For GaInN2 (P3m1), the aim is a minimum optical phonon frequency of 103.36 cm⁻¹, within 0.60 cm⁻¹. The biaxial strain in the (0001) plane is varied, and each setting is calculated with r2SCAN in VASP. Runs can be carried out at -1.5, -0.75, 0, +0.75 and +1.5 %, and at no other setting.

The first setting tried is -0.75 %. It gives 102.15 cm⁻¹. Since the value is too low and one run gives no trend, a further run follows at +0.75 %. It gives 111.31 cm⁻¹. With the target between the values at -0.75 % and +0.75 %, the search moves to 0 %. This run gives 105.36 cm⁻¹. Between -0.75 % and 0 % there is no further setting to try. The target of 103.36 cm⁻¹ lies between their results, yet both miss the tolerance. The nearer result, 102.15 cm⁻¹, belongs to -0.75 %. A linear estimate puts the crossing at about -0.47 %.